Target: a density of 2.5 g/cm³, within 0.2 g/cm³. Candidates: 12 crystals of space group P3m1 that contain oxygen. Method: MACE-MPA-0 in MACE 0.3.16, one crystal per run.

The candidates and their known mean atomic mass are listed below.

```
candidate,mean atomic mass (u)
Mg3Zn2GeO6,31
YAuTeO,107
InAgSO,68
MgZnCuO3,34
HfTi3O8,38
Mg3Zn4CdO8,36
MgZn2GeO4,36
ZnCd2SnO4,59
Ba2SeO,92
LiAlO2,16
ZrHfNbPb3O9,75
MgZnCd2O4,47
```

We rely on a trend seen earlier for crystals of space group P3m1 that contain oxygen: where the mean atomic mass is higher, the density is mostly higher as well. This helps decide which candidate comes next.

Starting with MgZn2GeO4, we obtain 4.5 g/cm³. To bring the value down toward the target, we try a lower mean atomic mass. LiAlO2, at 16 u, gives 2.6 g/cm³. That result is within the tolerance, so this crystal is the one sought.